### Search among crystals of two elements for a target density of states near the Fermi level

This section looks for a density of states near the Fermi level of 0.399 states/eV per atom among 11 crystals of two elements, with a tolerance of 0.020 states/eV per atom. Calculations use revPBE+D3(BJ) in Quantum ESPRESSO 7.5 and are done one by one. Before these calculations, all structures had been relaxed with PBEsol. Known values of the mean atomic mass for all candidates:

| candidate | structure | mean atomic mass (u) |
|---|---|---|
| CuO | P4_2/mmc | 40 |
| Ag3Au | Cu3Au type | 130 |
| GeSn | P-3m1 | 96 |
| GaBi | zinc blende | 139 |
| BaSi | Cmcm | 83 |
| Ag3Au | P6_3/mmc | 130 |
| Li3Hg | Fm-3m | 55 |
| CaSn | Cmcm | 79 |
| Ag2F | CdI2 type | 78 |
| CaSi | Cmcm | 34 |
| Ag3Au | R-3m | 130 |

For crystals of two elements, a higher mean atomic mass mostly goes with a lower density of states near the Fermi level. The choice of candidate follows this.

The first candidate is Ag3Au (P6_3/mmc). Its density of states near the Fermi level comes out at 0.295 states/eV per atom. To bring the value up, a crystal with a lower mean atomic mass is chosen. This is GeSn (96 u), which gives 0.219 states/eV per atom. GeSn did not follow the expected trend. Its result moved away from the target, so the mean atomic mass does not explain everything. The search continues. To bring the value up, a crystal with a lower mean atomic mass is chosen. This is Li3Hg (55 u), which gives 0.409 states/eV per atom. That is within the tolerance, so this crystal is the one sought. The search took three runs.